Dependence of the strain normal to the plane of BaSr3O4 (Pm-3m) on the biaxial strain in the (001) plane

To find the biaxial strain in the (001) plane for which the strain normal to the plane of BaSr3O4 (Pm-3m) is 1.20 % (within 0.10 %), I ran a series of PBEsol calculations in VASP 6.6.1. Only -2, -1, +1 and +2 % can be used as settings.

At +2 %, the first calculation yields −1.11 %. I found the value to be too low. As a crystal that is stretched in a plane usually gets thinner across it, the next setting to try was +1 %, and it gave −0.57 %. A straight line through the last two runs reaches the target at about −2.3 %. The nearest available setting is −2 %, which gives 1.23 %. This falls within the tolerance, which ends the search after three runs.